# Screening crystals that contain antimony for a target band gap

We have 15 crystals that contain antimony and want the one whose band gap is 1.02 eV, give or take 0.05 eV. Each candidate is calculated separately with LDA in GPAW. Before these calculations, the structures had been relaxed with a different method, HSE06.

The mean atomic mass of each candidate, known in advance, is listed here.

| candidate | structure | mean atomic mass (u) |
|---|---|---|
| B2SbAs | P3m1 | 54.6 |
| GaSb | wurtzite | 95.7 |
| ZnSiSbAs | Pc | 72.5 |
| AlB2SbAsP | Cm | 46.0 |
| Al3Ga3Sb2As3P | Cm | 65.8 |
| Al4Sb2AsP | Cm | 57.2 |
| B8SbAsP6 | Amm2 | 29.3 |
| B4SbP3 | I-42m | 32.2 |
| RhSbSe | P2_13 | 101.2 |
| ZnSiSbAs | C2 | 72.5 |
| Li9BiSb2 | Immm | 42.9 |
| AlB2SbAs2 | P3m1 | 53.4 |
| Na2BiSbO4 | C2 | 55.1 |
| Mg2SbN3 | Cmc2_1 | 35.4 |
| Ga8Sb7P | P3m1 | 90.1 |

Earlier results for crystals that contain antimony show that those with a higher mean atomic mass mostly have a smaller band gap. That is a useful guide when choosing the next candidate.

First up is B2SbAs, with a band gap of 0.64 eV. To bring the value up, the next candidate needs a lower mean atomic mass. That is B4SbP3, with 32.2 u, which gives 0.96 eV. Too low. A lower mean atomic mass should help, so B8SbAsP6 is next, with a mean atomic mass of 29.3 u, and it gives 1.00 eV. So this crystal is the one, found after three runs.